At which biaxial strain in the (110) plane does the density of ZrGeO4 (I-4m2) equal 5.14 g/cm³, within 0.01 g/cm³? The question is answered by r2SCAN calculations in VASP. Results may be obtained at -1.5, 0, +1.5 and +3 %, but not at intermediate or other settings.

A first calculation at +1.5 % gives a value of 5.01 g/cm³. At this stage the result was too low. It is known that stretching a crystal usually lowers its density. Accordingly, the search moved to -1.5 %, where the calculated value was 5.14 g/cm³. As this is within the tolerance of the target value, no further runs were made. The search required two runs.